Our target is a bulk modulus of 21.9 GPa for KH (rock salt), with a tolerance of 0.5 GPa. The setting we vary is the share of K replaced by Na, and each run uses r2SCAN+D3(BJ) in GPAW. Calculations are available only at the following settings: 0, 25, 50, 75 and 100 %.

We start at 0 % and obtain 15.6 GPa. Since the first run already sat at one end of the range and fell short, the search can only continue in one direction. The next run uses 50 % and returns 19.3 GPa. The linear estimate from the last two runs is about 85 %, so the next run is at 75 %, the nearest available setting. It gives 21.9 GPa. Since this is close enough to 21.9 GPa, within the tolerance, no further runs are needed. The search took three runs in total.